On the biaxial strain in the (010) plane required for a given strain normal to the plane of W3Si4Ge2 (Fmm2)

At which biaxial strain in the (010) plane does the strain normal to the plane of W3Si4Ge2 (Fmm2) come to 0.234 %, within 0.040 %? Calculations with PET-MAD-S 1.6, carried out in UPET 0.3.1, are used to answer this. A run may be performed at each of the settings -1.6, -0.8, +0.8 and +1.6 %, but at no other setting.

The search begins at +1.6 %, where the result is -0.448 %. With the value too low, the choice of the next setting follows from physics: a crystal that is stretched in a plane usually gets thinner across it. The run at -0.8 % gives 0.226 %. This is within the tolerance, and the search ends here.